For WSi2 (I4/mmm), the biaxial strain in the (110) plane was sought at which the mean nearest-neighbour distance equalled 2.5136 Å to within 0.0040 Å. The runs used HSE06 in the unnamed plane-wave code. Runs were possible only at the following settings: -3, -1.5, 0, +1.5 and +3 %.

The search began at 0 %, which gave 2.5810 Å.

The current value was too high, and stretching a crystal usually moves its atoms apart. Accordingly, -3 % was chosen as the next setting. Its run gave 2.5128 Å.

This met the tolerance, and no further runs were needed. In total, two runs were made.

Interpolated between the runs, the setting for exactly 2.5136 Å was about -2.96 %.